## Crystals of space group Cmmm that contain oxygen screened for band gap

The task is to find, among 11 crystals of space group Cmmm that contain oxygen, one with a band gap of 2.657 eV, within 0.100 eV. Candidates are calculated one by one with PBE in Quantum ESPRESSO 7.5. For each candidate, the mean nearest-neighbour distance is known from earlier calculations. The table shows these values.

```
candidate   mean nearest-neighbour distance (Å)
GaCuO2                                    1.936
ScTaO4                                    2.007
LaTaO4                                    2.061
Ba2I2O                                    3.064
La2LuAl3O9                                2.024
ZrNb3O8                                   2.051
YNbO4                                     2.033
MnPtO4                                    1.930
TiWO4                                     1.991
PtRhO4                                    1.989
Hf3SnO8                                   2.199
```

We rely on a trend seen in crystals of space group Cmmm that contain oxygen. There, the band gap is mostly larger when the mean nearest-neighbour distance is larger. The trend applies only to crystals of space group Cmmm that contain oxygen.

The first candidate is LaTaO4. Its band gap comes out at 2.436 eV. Since the result is too low, the next choice is Hf3SnO8, with a larger mean nearest-neighbour distance of 2.199 Å. The calculation gives 2.107 eV. Contrary to the rule of thumb, Hf3SnO8 moved the result away from the target. The mean nearest-neighbour distance does not account for everything. More candidates follow. Since the result is too low, the next choice is Ba2I2O, with a larger mean nearest-neighbour distance of 3.064 Å. The calculation gives 2.666 eV. Its result meets the target of 2.657 eV. This crystal is the answer.